**Finding a target band gap among crystals that contain gallium**

Candidates are 13 crystals that contain gallium. Want band gap at 5.00 eV, within 0.20 eV. r2SCAN in VASP, one at a time. Relaxation was done separately, with PBEsol. Table of candidates with their known mean atomic mass:

```
candidate           mean atomic mass (u)
GaBO3 (R-3c)                        25.7
Ga2InSb2P (I-4m2)                   88.1
GaFe3 (Fm-3m)                       59.3
GaFe3C (Pm-3m)                      49.9
Al5GaN6 (P31m)                      24.1
Al2GaIn2N5 (Imm2)                   42.3
YGaIn2N4 (I4/mmm)                   55.5
Mn3GaCo3Ge (P4mm)                   60.5
GaSb3P4 (Cm)                        69.9
GaInBi2Se6 (P-6m2)                 107.6
Ga4SbP3 (Amm2)                      61.7
Al3GaSb3P (Cm)                      68.4
GaInO3 (Cm)                         46.5
```

Among crystals that contain gallium, earlier results link a higher mean atomic mass to a smaller band gap in most cases. The choice follows this.

Started with GaFe3. Got 0.00 eV. This is below the target, so a crystal with a lower mean atomic mass is next: GaBO3, with 25.7 u. It gives 4.98 eV. This crystal is the one we wanted. Search done after two runs.